Among 12 crystals that contain nitrogen, the task is to identify a crystal whose shear modulus equals 22.62 GPa within 5.00 GPa. Each candidate in turn is calculated with MACE-MPA-0 in MACE 0.3.16.

For each candidate, the formation energy is already known from earlier calculations. These values are listed below.

```
candidate          formation energy (eV/atom)
VCr2WN4 (P3m1)                        -0.5618
V8CN (P4/mmm)                         -0.3109
Ta5VN3 (Cm)                           -0.8812
HfTi3C2N2 (Pmmm)                      -1.3646
HfTiN2 (P4/nmm)                       -1.7859
HfNb3C2N2 (P-6m2)                     -0.9083
B2PN (P3m1)                           -0.2853
ScN (zinc blende)                     -1.6646
Sc6InN7 (C2/m)                        -1.6410
HfTi3Nb2N6 (P3m1)                     -1.5123
La4As3N (Pm-3m)                       -1.2844
InBAsN (R3m)                          -0.0461
```

Earlier results for crystals that contain nitrogen indicate that a higher formation energy mostly goes together with a lower shear modulus. The choice of candidates was based on this. Starting with B2PN, the calculated shear modulus is 91.62 GPa. This is too high, so a crystal with a higher formation energy is tried next: InBAsN, whose formation energy is -0.0461 eV/atom. It gives 23.96 GPa. Since this lies within the tolerance, the crystal in question is the one sought, and the search stops after two runs.